The aim of this part of the work was to locate the strain along [010] under uniaxial stress for which the uniaxial stress of MgZnO2 (Cm) equals -2.3 GPa within a tolerance of 0.3 GPa. The calculations were carried out with r2SCAN in VASP. Since runs are possible only at -2.4, -1.2, +1.2 and +2.4 %, the answer is restricted to these values.

The search started from -1.2 %, which gives a value of -1.6 GPa.

It is known that more stretching needs more tensile stress. As the current result was too high, this pointed to -2.4 % as the next setting, and the run there gave -3.3 GPa. The target of -2.3 GPa falls between the results obtained at -2.4 % and -1.2 %, which are neighbours among the available settings. Neither result is within the tolerance, however, and the search therefore found no setting. The closest is -1.2 %, which gave -1.6 GPa, while linear interpolation puts the crossing at about -1.7 %.